### Finding the pressure that gives Mg2SeS (P3m1) a chosen band gap

For Mg2SeS (P3m1), the aim is a band gap of 2.922 eV, within 0.020 eV. The pressure is varied, and each setting is calculated with PBE in VASP 6.6.1. Runs can be carried out at 0, 1, 2 and 4 GPa, and at no other setting.

The initial run is made at 0 GPa and gives 2.757 eV. The opening run, at an outermost setting, returned a value below the target. All remaining candidates lie on one side of it. The search continues with 1 GPa, which gives 2.841 eV. Drawing a straight line through the two latest points places the target near 2.0 GPa. The run is made at 2 GPa, the nearest available setting, and gives 2.920 eV. This lies within the tolerance of the target, and the search ends.